### Finding the strain along [001] under uniaxial stress that gives Al2InBN4 (P-42m) a target band gap

The aim of this search is to find the strain along [001] under uniaxial stress at which the band gap of Al2InBN4 (P-42m) reaches 1.922 eV, within 0.005 eV. The question is answered with PBEsol calculations in Quantum ESPRESSO. Only the settings -2, -1, 0, +1 and +2 % are available for the runs.

As a starting point, a run at -1 % yields 1.946 eV. This is too high, and a single run does not show which way the setting should move, so a second run is made at +1 %. It gives 1.996 eV. By a linear estimate from the two most recent runs, the target lies at about -2.0 %. The calculation at the nearest available setting, -2 %, gives 1.922 eV. This is within the tolerance, and the search ends here after three runs.